The aim is to find the biaxial strain in the (001) plane at which KLaZr2O6 (I-42m) has an effective electron mass of 1.21 mₑ, to within 0.05 mₑ. Each trial setting is calculated with PBEsol using VASP 6.6.1. Runs are available at -3.6, -2.4, -1.2 and 0 % and at no other settings.

The search opens with a run at 0 %, which gives 3.17 mₑ. With the first run at a limit of the range and its value too high, the remaining choices all lie on one side. The run at −1.2 % yields 1.23 mₑ. This is within the tolerance, so the search is complete.